Calculations with PBEsol in VASP 6.6.1 were used to find at which pressure the lattice parameter c of AlGa3Sb2N2 (Cm) came to 8.58 Å, within 0.02 Å. At no setting other than 0, 1.5, 3 and 4.5 GPa was a run possible.

At 0 GPa, the starting point, the result was 9.02 Å. It was known that pressure usually shortens the lattice parameters. As the value was too high, 1.5 GPa was chosen next, and it gave 8.78 Å.

The straight line through the two most recent results crossed the target near 2.7 GPa. At 3 GPa, the nearest available setting, the result was 8.62 Å. The direction was right but the step too short, and a run further on, at 4.5 GPa, followed, giving 8.52 Å. 3 GPa and 4.5 GPa were neighbouring settings, and the target of 8.58 Å lay between their results, but neither result was within the tolerance. The closer one came from 3 GPa, with 8.62 Å. A straight line between the two results reached 8.58 Å at about 3.6 GPa.